We search 13 crystals of space group Imm2 for a band gap of 2.485 eV within 0.100 eV. The band gap of each candidate is calculated separately with LDA in GPAW. The geometries used here come from an earlier relaxation with PBEsol.

The mean atomic mass is available for all candidates and appears in the following table.

```
candidate     mean atomic mass (u)
NaLiGe2                      43.80
GaIn2As3                     87.35
LiNO2                        13.24
ZrAl2PbO6                    44.84
AlGa2As3                     65.20
Al2NiCu                      44.05
ZrHf2TiO8                    52.01
P3N5                         20.37
ScAl2InO6                    30.97
Al2InSb2As                   81.20
Ga2InSb3                    103.26
Sn2Pb3Te3Se2                139.98
Al4BSbAs4                    54.02
```

Among crystals of space group Imm2, a higher mean atomic mass mostly goes with a smaller band gap. This is known from earlier results. We use it to choose the next candidate. Starting with Al2InSb2As, the result is 0.585 eV. Too low a result calls for a lower mean atomic mass. The candidate P3N5, at 20.37 u, gives 2.517 eV. The result agrees with the target of 2.485 eV within the tolerance. This crystal is the one looked for.